The aim here is to find the share of Sc replaced by Al at which Sc3InN4 (R-3m) has a volume per atom of 9.78 Å³, give or take 0.09 Å³. Each run uses MACE-MPA-0 in MACE 0.3.16. Runs can be done only at 0, 33.3, 66.7, 83.3 and 100 %, and at no other settings.

Run one is at 0 % and comes out at 11.88 Å³.
Run one used an extreme setting, and its value was too high. That leaves settings on one side only, and 66.7 % comes next, giving 10.39 Å³.
By a linear estimate from the last two points, the target sits at about 94 %. The run at 100 %, the closest available, gives 9.56 Å³.
Since the target falls between the results at 66.7 % and 100 %, we try 83.3 %, which lies in between. The result is 10.02 Å³.
None of the available settings works. Results for 83.3 % and 100 % lie on either side of 9.78 Å³, and there is no setting in between. Of the two, 100 % is closer at 9.56 Å³, and a straight-line estimate reaches 9.78 Å³ at about 92 %.